Calculations with PBEsol in GPAW 26.7.0 were used to determine the biaxial strain in the (001) plane for which BaTe (rock salt) reaches a density of 5.22 g/cm³, within 0.02 g/cm³. Calculations are available only at -2, -1, 0, +1 and +2 %, so the answer is limited to these settings.

A first calculation at -2 % yields 5.43 g/cm³. Given that stretching a crystal usually lowers its density, a value that is too high points toward -1 %, and the run there gave 5.33 g/cm³. The last two runs, joined by a straight line, suggest roughly +0.1 %, and the nearest setting we could use, 0 %, yields 5.23 g/cm³. The target, 5.22 g/cm³, is thus reached within the tolerance after three runs, and the search ends.